### Which of the sheets that contain sulfur has the wanted electron affinity

The aim is to find, among 11 sheets that contain sulfur, one with an electron affinity of 4.881 eV, within 0.060 eV. Candidates are calculated one by one with PBEsol in GPAW 26.7.0. The crystal structures were relaxed beforehand with r2SCAN+D3(BJ).

Below is the band gap for each candidate, as found in earlier calculations.

```
candidate,form,band gap (eV)
Hf2SnS6,2 layers,0.951
Hf3SeS5,3 layers,0.976
TiSn2S6,2 layers,0.484
InS,4 layers,1.000
MoS2,single layer,1.665
HfSeS,5 layers,0.513
HfS3,3 layers,0.956
HfS2,3 layers,1.058
Pt2SnSe4S2,2 layers,1.258
HfTiS4,single layer,0.373
WMoSe3S,2 layers,1.142
```

Earlier results for sheets that contain sulfur suggest that a larger band gap usually comes with a smaller electron affinity. The search uses this. The first candidate is HfTiS4, with an electron affinity of 5.714 eV. The last result is too high. A larger band gap points to Hf2SnS6 (0.951 eV), which gives 5.612 eV. Since the value is too high, Pt2SnSe4S2 is tried next for its larger band gap of 1.258 eV. It gives 4.517 eV. A straight line through the last two results puts the target at a band gap of about 1.156 eV. WMoSe3S comes nearest among those left, at 1.142 eV, and gives 3.767 eV. Contrary to the guide, WMoSe3S moves the result away from the target. Other factors besides the band gap matter here. The search continues. Since the value is too low, HfS3 is tried next for its smaller band gap of 0.956 eV. It gives 4.929 eV. That matches 4.881 eV within the tolerance. The search stops after five runs.